Our target is a band gap of 0.5 eV, within 0.1 eV, among 13 crystals that contain nitrogen. Candidates are calculated one at a time with LDA in VASP 6.6.1. The mean atomic mass of each candidate is already available, as the following table shows.

```
candidate         mean atomic mass (u)
ScAlGaN3 (Imm2)                   30.6
CdCN2 (R-3m)                      38.1
GaAlN2 (Pm)                       31.2
Ta2WCN2 (Amm2)                    97.6
Ta2VCN2 (Amm2)                    75.5
Y3GaN4 (R-3m)                     49.1
AlGaIn6N8 (P3m1)                  56.1
TiTaCN (R3m)                      63.7
Fe3NiN (Pm-3m)                    48.0
Ga7InN8 (P3m1)                    44.7
AlBN2 (P-6m2)                     16.5
In4PN3 (P-43m)                    66.5
Sc3InN4 (Pm-3m)                   38.2
```

Earlier results for crystals that contain nitrogen show that those with a higher mean atomic mass mostly have a smaller band gap, and we use this to guide the choice among them.

The first candidate is In4PN3, with a band gap of 0.0 eV.

The value lies below the target, so we move to AlGaIn6N8, whose lower mean atomic mass of 56.1 u should help. It gives 0.5 eV.

This is close enough to 0.5 eV to satisfy the tolerance, and we take this crystal as the result.